Search over biaxial strain in the (001) plane for a target mean nearest-neighbour distance of Na6AsPSe4S4 (P1)

Goal: a mean nearest-neighbour distance of 2.4511 Å (tolerance 0.0004 Å) for Na6AsPSe4S4 (P1), by adjusting the biaxial strain in the (001) plane. Method: PBEsol in VASP. Calculations can be carried out at -1, -0.5, 0, +0.5 and +1 % and at no other setting.

The first run, at -0.5 %, gave 2.4455 Å.

The last value was too low. Because stretching a crystal usually moves its atoms apart, I chose 0 % for the next run, and it gave 2.4476 Å.

The linear estimate from the two latest runs is +0.83 %. Taking the nearest setting, +1 %, I obtained 2.4512 Å.

At +1 % I obtained 2.4512 Å, which meets the target. In total I needed three runs.